The aim was to identify, among 12 films with (010) faces, a crystal whose ionisation energy is 5.62 eV to within 0.10 eV, with each candidate calculated in turn by LDA in GPAW. All calculations were carried out on structures that had been relaxed beforehand using r2SCAN. Table entries below give the band gap of each candidate as known from earlier calculations.

\begin{tabular}{lrrr}
\hline
candidate & crystal structure & film & band gap (eV) \\
\hline
Al2GaAsP2(010) & Imm2 & 7.8 Å & 1.2 \\
PbF2(010) & Pnma & 7.7 Å & 4.3 \\
Ga3In3Sb2As4(010) & Cm & 12.8 Å & 0.5 \\
Al2SiGeO7(010) & Cm & 7.8 Å & 2.8 \\
AlIn2AsP2(010) & Cm & 10.3 Å & 1.0 \\
ZrHfO4(010) & Pmmn & 7.1 Å & 3.3 \\
AlB3P2N2(010) & Cm & 7.6 Å & 0.8 \\
CaC2(010) & C2/c & 8.2 Å & 2.0 \\
Ga2InAsP2(010) & Cm & 8.0 Å & 1.2 \\
TiO2(010) & Pbca & 13.8 Å & 2.2 \\
SiGe(010) & Cm & 5.9 Å, H-capped & 1.4 \\
AlGa4As5(010) & Cm & 4.0 Å & 1.7 \\
\hline
\end{tabular}

Earlier results for films with (010) faces show that those with a larger band gap mostly have a higher ionisation energy. This guides the choice among the candidates.

We began with AlIn2AsP2(010), whose ionisation energy comes out as 5.41 eV. The value lies below the target, and the next candidate, Al2GaAsP2(010), has a larger band gap of 1.2 eV. It yields 5.62 eV. Since this lies within the tolerance, this crystal is the one that was looked for, and two runs were needed in all.